**WMoSe2S2 (P-6m2): biaxial strain in the (0001) plane required for a given band gap**

For WMoSe2S2 (P-6m2), the biaxial strain in the (0001) plane giving a band gap of 0.687 eV, to within 0.020 eV, was sought through a series of calculations with LDA in FLEUR. Before these calculations, all structures had been relaxed using PBE+D3(BJ). The available settings were limited to -1, -0.5, 0, +0.5 and +1 %, and no runs were made at other values.

A first calculation at 0 % yielded 0.582 eV.

The result fell short of the target, but one run alone did not indicate the direction. A second run at −0.5 % gave 0.686 eV. The result lay within the tolerance around the target of 0.687 eV, so no further run was made.